At which pressure does the mean nearest-neighbour distance of ZrHfSe4 (P-4m2) reach 2.661 Å, within 0.001 Å? Calculations with PBEsol in VASP answer this. Only the settings 0, 1, 2 and 3 GPa are available for the runs, so the answer has to be one of these.

The first run, at 1 GPa, gives 2.654 Å. The value so far is too low. Since pressure usually brings the atoms closer together, the next setting to try is 0 GPa, which gives 2.661 Å. This meets the target of 2.661 Å within the tolerance, and the search ends.